Determination of the strain along [001] under uniaxial stress at which ZnPd (P4/mmm) attains a target uniaxial stress

It was to be determined at which strain along [001] under uniaxial stress the uniaxial stress of ZnPd (P4/mmm) comes to -0.204 GPa within 0.020 GPa. Calculations were performed with UPET at the PET-MAD-S 1.6 level. No runs can be carried out except at -1.6, -0.8, +0.8 and +1.6 %.

The first run, at +1.6 %, gave 0.330 GPa. So far the result is too high. It is known that more stretching needs more tensile stress. Accordingly, -0.8 % is chosen as the next setting, and -0.168 GPa is obtained. The last step went in the right direction but not far enough. The next run was therefore made further on, at -1.6 %, and gave -0.263 GPa. No setting reaches the target within the tolerance. The target of -0.204 GPa lies between the results for the neighbouring settings -1.6 % and -0.8 %, but neither result is close enough. The closest is obtained with -0.8 %, at -0.168 GPa. A straight line between the two results reaches the target at about -1.10 %.